# Search among crystals of space group Imma that contain fluorine for a target formation energy

Which of 11 crystals of space group Imma that contain fluorine has a formation energy of -2.773 eV/atom, within 0.030 eV/atom? The search answers this by calculating one candidate at a time with PBE+U in VASP.

The mean atomic mass is known for all candidates. The table lists it.

```
candidate  mean atomic mass (u)
RbMnGaF6                     36
KCdNiF6                      36
Na2ZnCrF7                    27
CsZnFeF6                     41
NaCaNi2F7                    28
CsMgVF6                      36
RbMnCrF6                     34
CsFeNiF5                     43
MnTlAg2F7                    55
CsMnNiF6                     40
CsCrNiF6                     40
```

The choice of candidates is guided by earlier results. For crystals of space group Imma that contain fluorine, those with a higher mean atomic mass mostly have a higher formation energy.

The search starts with CsMgVF6. The result is -3.468 eV/atom.

Too low a value calls for a higher mean atomic mass. The next candidate is MnTlAg2F7, at 55 u. The result is -2.036 eV/atom.

By a straight line through the last two points, the target lies near a mean atomic mass of 45 u. Of the candidates left, CsFeNiF5 is closest, with 43 u. It yields -2.580 eV/atom.

Too high a value calls for a lower mean atomic mass. The next candidate is CsCrNiF6, at 40 u. The result is -2.888 eV/atom.

A straight line through the last two results puts the target at a mean atomic mass of about 41 u. Among the remaining candidates, CsZnFeF6 comes nearest, at 41 u. It gives -2.800 eV/atom.

The target of -2.773 eV/atom is reached within the tolerance. This crystal is the answer, found after five runs.